## Identifying a crystal with the required density from among crystals that contain sulfur

We require a crystal, from 11 crystals that contain sulfur, whose density is 6.6 g/cm³ (tolerance 0.1 g/cm³). Each candidate is calculated in turn with VASP 6.6.1 at the r2SCAN level. The mean atomic mass of each candidate is already known and is listed below.

```
candidate            mean atomic mass (u)
MgCd7Se2S6 (P3m1)                    72.6
BeHg2SeS2 (P3m1)                     92.2
Cu3SbTe2S2 (C2)                      79.0
LaTiSO2 (P4/mmm)                     50.2
Cd3PbSe2S2 (I4/mmm)                  95.8
Zn2CdHgSe2S2 (P3m1)                  83.2
SrS2 (I4/mcm)                        50.6
ZnCd3TeSe2S (Cm)                     90.0
Zn4Te2SeS (Pmm2)                     78.5
SnS (P4_2/mmc)                       75.4
Mg2ZnCd3S6 (P2/m)                    53.6
```

Among crystals that contain sulfur, a higher mean atomic mass has generally gone with a higher density in earlier results, and the search is steered accordingly.

1. First candidate: ZnCd3TeSe2S, giving a density of 5.4 g/cm³.
2. The value falls short of the target. We therefore moved to Cd3PbSe2S2, whose mean atomic mass is higher at 95.8 u, and obtained 6.8 g/cm³.
3. The last two results, joined by a straight line, point to a mean atomic mass of about 95.0 u. BeHg2SeS2, with 92.2 u, is the closest remaining candidate and gives 6.7 g/cm³.

This crystal meets the requirement, and no further candidates need checking.